I wanted to find the strain along [010] under uniaxial stress at which Mo4Te6SeS (Pm) has a uniaxial stress of -1.461 GPa, give or take 0.100 GPa, and used r2SCAN+D3(BJ) in VASP to get there. I can only run the calculations at -1, -0.5, +0.5 and +1 %, so the answer has to come from one of those settings.

First I tried -0.5 %. That gives -0.703 GPa. The current value is too high. I went to -1 % because more stretching needs more tensile stress, and that run returned -1.427 GPa. This is close enough to -1.461 GPa, so no further runs were needed.